To establish the pressure that gives BaCaHfTiO6 (I-4) a lattice parameter a of 5.471 Å (tolerance 0.006 Å), a series of PET-OMAD-S+D3(BJ) calculations was performed with UPET 0.3.1. Runs are available at 0, 2.5, 5, 7.5 and 10 GPa and at no other settings.

The first run was performed at 0 GPa and gave 5.556 Å.

The current result was too high, and given that pressure usually shortens the lattice parameters, the appropriate next setting was 5 GPa. This run returned 5.497 Å.

A straight line through the last two points reaches the target at about 7.2 GPa. The nearest available setting is 7.5 GPa, which gave 5.470 Å.

With this value inside the tolerance, the search was concluded.